**Picking one of the crystals that contain selenium by its elastic constant C33**

I looked for a crystal among 13 crystals that contain selenium whose elastic constant C33 is 89 GPa to within 3 GPa, computing one at a time with PET-MAD-S 1.6 in UPET.

Previous calculations provide the volume per atom for each candidate, listed below.

```
candidate,volume per atom (Å³)
MgSnPbSe3 (P3m1),25.837
Rb5CuSe3 (P-62m),40.065
ZnHgTeSe (R3m),28.909
Cd3PtTeSe3 (P4/mmm),22.791
Mg2Cd2HgSe5 (P3m1),28.057
Cd6TeSeS4 (P3m1),27.369
Zn5Te2Se2S (R3m),24.338
HgPbSe2 (P4/mmm),26.804
Na2Ag2TeSe (P4mm),23.751
Li6SeC (P-6m2),13.311
Zn2SeS (P3m1),21.145
Zn6CdTe4Se3 (R3m),26.817
MgGeSeS (R3m),20.597
```

For crystals that contain selenium, previous calculations show volume per atom and elastic constant C33 mostly moving in opposite directions: a larger volume per atom, a lower elastic constant C33. The choice follows from that.

I started with Rb5CuSe3. Its elastic constant C33 comes out as 23 GPa. Fell short. Next, Zn6CdTe4Se3, whose volume per atom is smaller at 26.817 Å³, gives 99 GPa. By a linear estimate the target needs a volume per atom of about 28.560 Å³. I ran ZnHgTeSe (28.909 Å³), the nearest remaining, and got 88 GPa. So this one matches 89 GPa, and the search ends here.